The search looks among 11 crystals that contain palladium for one with a longitudinal speed of sound of 4.7 km/s, within 0.1 km/s. Each candidate is calculated in turn with PET-MAD-S 1.6 in UPET. The table lists the candidates with their known mean atomic mass.

| candidate | structure | mean atomic mass (u) |
|---|---|---|
| LaAl3Pd | I4mm | 65.3 |
| PdSnS | Pca2_1 | 85.7 |
| AlPd | CsCl type | 66.7 |
| AuPdSnBi | P3m1 | 157.8 |
| ZrAlPd | Imma | 74.9 |
| LuPdGe | P6_3mc | 118.0 |
| TiPdSi2 | P2_1/m | 52.6 |
| InPd5 | R32 | 107.8 |
| PdPtBr8 | Imm2 | 94.1 |
| Pd2SiGe | Pmc2_1 | 78.4 |
| ZrPdSn | half-Heusler | 105.5 |

For crystals that contain palladium, earlier results link a higher mean atomic mass with a lower longitudinal speed of sound in most cases. The choice of the next candidate followed this rule.

The first calculation, for AlPd, gives 5.3 km/s. This exceeds the target. Pd2SiGe is chosen next, since its mean atomic mass of 78.4 u is higher. The result is 5.0 km/s. From the last two results, a linear estimate gives a mean atomic mass of about 90.1 u. The next candidate is PdPtBr8, with 94.1 u. It gives 2.5 km/s. The result is below the target. So the next candidate has a lower mean atomic mass: PdSnS, at 85.7 u. It gives 4.7 km/s. This is the crystal that was looked for. No further crystals were checked.